**Mean nearest-neighbour distance of AlB5As6 (Pm) and the biaxial strain in the (100) plane required for a given value**

Which biaxial strain in the (100) plane gives AlB5As6 (Pm) a mean nearest-neighbour distance of 2.1421 Å, to a tolerance of 0.0020 Å? Runs with rev-vdW-DF2 in VASP settle the question. Only the settings 0, +1, +2 and +3 % may be used for the runs.

Starting at +2 %, one obtains 2.1319 Å. The search has so far produced a value that is too low. Because stretching a crystal usually moves its atoms apart, it proceeds to +3 %, where the result is 2.1423 Å. The result meets the target within the tolerance, and the search stops here, after two runs. The runs, interpolated, put exactly 2.1421 Å at a setting of about +2.98 %.